# Fe2B (I4/mcm): setting the net spin moment per atom by share of Fe replaced by Ni

The question is which share of Fe replaced by Ni brings the net spin moment per atom of Fe2B (I4/mcm) to 1.2 μB, within 0.1 μB. Calculations with r2SCAN+rVV10 in VASP answer it. These calculations start from structures relaxed with PBEsol. Runs are possible only at 0, 25, 50 and 75 %.

The search starts at 0 %. The result is 1.5 μB. The first setting lay at the edge of the range. The resulting value was too high. The search could only continue in one direction. It continued with 50 %. The value there is 0.9 μB.

A straight line through the last two results points to roughly 25 %. The next run uses 25 %, the nearest setting. It yields 1.2 μB. This matches the target within the tolerance. The search ends here.

All runs appear below in the order in which they were made.

```
share replaced (%)	net moment per atom (μB)
0	1.5
50	0.9
25	1.2
```